# Determination of the biaxial strain in the (11-20) plane that gives NbMoSiC (R3m) a prescribed mean nearest-neighbour distance

Calculations with r2SCAN in GPAW 26.7.0 are used to find the biaxial strain in the (11-20) plane at which the mean nearest-neighbour distance of NbMoSiC (R3m) comes to 2.23 Å, allowing a deviation of 0.01 Å. Only the settings -3.6, -2.4, -1.2 and 0 % are accessible to calculation.

The initial run is made at 0 %. It gives 2.27 Å.

The value obtained so far is too high. Since stretching a crystal usually moves its atoms apart, the next run is made at -2.4 %, which gives 2.23 Å.

This result agrees with the target of 2.23 Å within the tolerance, and the search ends after two runs.